### Which pressure gives TiO2 (P4_2/mnm) the density we want

The question here is at which pressure the density of TiO2 (P4_2/mnm) reaches 4.34 g/cm³, within 0.01 g/cm³. We answer it with PBEsol calculations in Quantum ESPRESSO. Runs can only be done at the following settings: 0, 3, 6 and 12 GPa.

Our first run is at 6 GPa, with a result of 4.38 g/cm³. We know that pressure raises the density. With the current value too high, that points toward 0 GPa, which comes out at 4.27 g/cm³.

A linear estimate from the last two runs gives about 3.8 GPa. The nearest setting we can use is 3 GPa, and it gives 4.33 g/cm³. This falls inside the tolerance, so the search is finished.

All runs mentioned so far are listed below in the order they were carried out.

| pressure (GPa) | density (g/cm³) |
|---|---|
| 6 | 4.38 |
| 0 | 4.27 |
| 3 | 4.33 |